### Finding the strain along [100] under uniaxial stress that gives Al2GaBAs4 (Cm) the wanted mean nearest-neighbour distance

Using SevenNet-l3i5+D3(BJ) in SevenNet, we look for the strain along [100] under uniaxial stress at which the mean nearest-neighbour distance of Al2GaBAs4 (Cm) equals 2.2667 Å to within 0.0004 Å. Keep in mind that calculations are available only at 0, +0.8, +1.6 and +2.4 %, so the answer has to be one of these settings.

A first run at +1.6 % gives 2.2723 Å.

So far the result is too high. Recall that stretching a crystal usually moves its atoms apart. Following that, we try +0.8 % next and obtain 2.2696 Å.

Drawing a straight line through the last two results, we expect the target at about -0.06 %. The nearest setting we can use is 0 %, and it gives 2.2667 Å.

This is within the tolerance, so the search stops here.

Below, the runs described above are listed in the order in which they were carried out.

```
strain (%)  mean nearest-neighbour distance (Å)
1.6                                      2.2723
0.8                                      2.2696
0                                        2.2667
```